### Which biaxial strain in the (0001) plane gives Hf2Ti2CrC5 (R-3m) the wanted in-plane stress

The in-plane stress of Hf2Ti2CrC5 (R-3m) should come to -10.127 GPa, within 1.000 GPa. The question is which biaxial strain in the (0001) plane achieves this, and PET-OMat-S calculations in UPET settle it. The calculations could be run only at -2, -1, +1 and +2 %.

At +1 %, the first calculation yields 4.728 GPa. The result is too high. Basic physics says that more stretching needs more tensile stress. This makes -2 % the sensible next setting. It returns -10.373 GPa.

It lies within the tolerance of the target. No further run is needed. Interpolation between the runs suggests that -1.95 % would give exactly -10.127 GPa.